The biaxial strain in the (100) plane at which the strain normal to the plane of TiNb2N3 (Immm) comes to 1.9 %, within 0.3 %, is sought. Calculations were performed with r2SCAN in the unnamed plane-wave code. No settings other than -3, -1.5, +1.5 and +3 % were considered in the calculations.

First, a run at +3 % is performed, giving -2.2 %. The next run used -1.5 %, which gave 1.3 %. This setting was chosen on the side indicated by physics, since a crystal that is stretched in a plane usually gets thinner across it and the preceding value was too low. The last step was in the right direction but insufficient, so the search is continued at -3 %, where 2.6 % is obtained. No setting met the tolerance. The target 1.9 % lies between the results for the neighbouring settings -3 % and -1.5 %, but neither result falls within the tolerance. The closest result, 1.3 %, was obtained with -1.5 %. A linear interpolation between the two results reaches the target at about -2.2 %.